Locating the biaxial strain in the (0001) plane at which CrFe3O6 (R3) reaches the wanted strain normal to the plane

Goal: find the biaxial strain in the (0001) plane at which the strain normal to the plane of CrFe3O6 (R3) reaches -0.79 %, within 0.20 %. We run rigid-ion Morse calculations in LAMMPS 22 Jul 2025. The setup allows runs at -2, -1, +1 and +2 % and at no other settings.

We begin with -2 %, which yields 1.84 %.

The value so far is too high. Since a crystal that is stretched in a plane usually gets thinner across it, the next run moves to +1 %, which gives -0.92 %.

That is within the tolerance. The search takes two runs in total.